The target is a lattice parameter c of 11.74 Å for GeSb2Te2S2 (Cm), with a tolerance of 0.01 Å. The setting varied is the pressure. Each run uses r2SCAN in VASP. Calculations are available only at 0, 0.5, 1 and 1.5 GPa.

Run 1 is at 0 GPa and gives 11.99 Å. A result that is too high calls for a change of setting. The change is chosen because pressure usually shortens the lattice parameters. 1 GPa is taken next. It yields 11.81 Å.

A straight line through the last two runs reaches the target at about 1.39 GPa. The nearest available setting is 1.5 GPa. It gives 11.74 Å. The target of 11.74 Å is reached within the tolerance. The search ends after three runs.

All runs are collected in the following table. They appear in the order in which they were carried out.

```
pressure (GPa)	c (Å)
0	11.99
1	11.81
1.5	11.74
```